The question: which of 11 crystals with the half-Heusler structure that contain silicon has an elastic constant C11 of 121 GPa, within 6 GPa? The elastic constant C11 is calculated with SevenNet-l3i5 in SevenNet, for one candidate at a time. We start from known values. Earlier calculations give the formation energy listed here for each candidate.

\begin{tabular}{lr}
\hline
candidate & formation energy (eV/atom) \\
\hline
VCoSi & -0.428 \\
NbCoSi & -0.497 \\
TiNiSi & -0.791 \\
LiPtSi & -0.590 \\
TaCoSi & -0.471 \\
RuSiGe & -0.216 \\
MnAgSi & 0.305 \\
CoPtSi & -0.552 \\
MnPtSi & -0.330 \\
TiCoSi & -0.726 \\
PtIrSi & -0.641 \\
\hline
\end{tabular}

For crystals with the half-Heusler structure that contain silicon, earlier results link formation energy and elastic constant C11. Where the formation energy is higher, the elastic constant C11 is mostly lower. That steers the search.

The first candidate is TiCoSi. Its elastic constant C11 comes out at 254 GPa.

That is too high. So we pick a crystal with a higher formation energy: MnPtSi, whose formation energy is -0.330 eV/atom. It gives 116 GPa.

This is the crystal we were looking for.